How the biaxial strain in the (001) plane sets the volume per atom of SrO (rock salt)

The question here is at which biaxial strain in the (001) plane the volume per atom of SrO (rock salt) comes to 17.354 Å³, to within 0.030 Å³. Calculations with PBEsol in Quantum ESPRESSO are used to find it. We are restricted here to a fixed set of settings, namely 0, +0.75, +1.5 and +2.25 %.

We start with +0.75 % and obtain 16.993 Å³. We know that stretching a crystal usually gives it more volume. With the current value too low, this points to +2.25 % as the next setting, and the run there gives 17.373 Å³. Since this falls within the tolerance, the search ends after two runs. Between the runs, a value of exactly 17.354 Å³ would be expected at roughly +2.175 %.